At what biaxial strain in the (010) plane does Si3Ge3N8 (C2) have a mean nearest-neighbour distance of 1.762 Å, within 0.001 Å? This is determined by calculation, using PET-OMat-S in UPET. The settings that can be calculated are -2, -1, 0, +1 and +2 %. Values in between cannot be run.

Starting at 0 %, the value obtained is 1.773 Å. It is known that stretching a crystal usually moves its atoms apart. As the present value is too high, the next run uses -1 %, which returns 1.767 Å. A straight line through the last two runs reaches the target at about -1.8 %. The nearest available setting is -2 %, which gives 1.762 Å. This meets the target of 1.762 Å within tolerance. The search is complete after three runs.